## Candidate search for a given minimum direct gap among crystals of three elements

Target: a minimum direct gap of 1.269 eV, within 0.070 eV, among 12 crystals of three elements. Candidates are calculated one at a time with PBE+D3 in Quantum ESPRESSO 7.5.

Volume per atom from earlier calculations, by candidate:

```
candidate         volume per atom (Å³)
AlB3P4 (Pmm2)                   17.980
Zn2TeSe (R3m)                   25.487
MgZnO2 (R-3m)                    9.655
ZnPb3O4 (P4mm)                  18.538
GaInSe2 (R3m)                   27.303
ZnIn2O4 (spinel)                12.940
Zn5CdS6 (P3m1)                  20.333
BC2N (Pmm2)                      5.877
Zn2AsI (P3m1)                   27.480
Zn3CdTe4 (P-43m)                29.986
NaZnP (P4/nmm)                  18.313
Sb2TeSe2 (R3m)                  28.759
```

For crystals of three elements, earlier results indicate that minimum direct gaps mostly fall as volumes per atom rise. Candidates are chosen accordingly.

NaZnP is calculated first: 0.989 eV. That is too low. Next comes a crystal with a smaller volume per atom: AlB3P4, at 17.980 Å³. It gives 0.715 eV. AlB3P4 moves the value away from the target. The rule of thumb fails here, and volume per atom is not the only factor. The search continues. Since the value is too low, the next choice is ZnIn2O4, whose volume per atom of 12.940 Å³ is smaller. It yields 1.298 eV. This is the crystal that was sought. The search ends.